Calculations with PBEsol in VASP are used to find at which biaxial strain in the (001) plane the mean nearest-neighbour distance of MnNi6Pt5 (P4/mmm) comes to 2.562 Å, within 0.001 Å. Runs are possible only at -2, -1, 0, +1 and +2 %.

At +1 %, the first run gives 2.567 Å. The value is above the target. To find the direction, we run at 0 % and get 2.573 Å. A linear estimate from the last two runs puts the target near +1.8 %. We run at +2 %, the closest setting, and get 2.561 Å. The target is met within the tolerance, and the search is complete.